Which of 10 crystals that contain silicon has a minimum direct gap of 4.416 eV, within 0.200 eV, is determined with PBEsol in VASP, the minimum direct gap being calculated for one candidate at a time. The table below gives the mean atomic mass, which is known beforehand for each candidate.

| candidate | structure | mean atomic mass (u) |
|---|---|---|
| LiSiNO | Pca2_1 | 16.26 |
| SiGe2 | Imma | 57.78 |
| SnSiO4 | P-6m2 | 35.13 |
| ZrHfSiO6 | P3m1 | 43.75 |
| SnSiO4 | Pmn2_1 | 35.13 |
| SiO2 | I4/mmm | 20.03 |
| ZrSiO4 | Ima2 | 30.55 |
| Si11Ge | P3m1 | 31.80 |
| Zn2SiSnP4 | I-4 | 50.18 |
| Hf3SiO8 | Amm2 | 57.63 |

Earlier results for crystals that contain silicon indicate that a higher mean atomic mass mostly comes with a smaller minimum direct gap, and the candidates are chosen with this in mind.

For SnSiO4 (Pmn2_1), taken first, the minimum direct gap is found to be 1.978 eV. As the value is too low, LiSiNO is calculated next, its mean atomic mass being lower at 16.26 u. The result is 5.507 eV. Linear estimation from the last two results gives a mean atomic mass of about 22.09 u. The nearest remaining candidate, SiO2 (20.03 u), is calculated and gives 5.466 eV. This is too high, so a crystal with a higher mean atomic mass is taken next: ZrSiO4, with 30.55 u. It gives 4.530 eV. This crystal matches the target of 4.416 eV, and the search is stopped.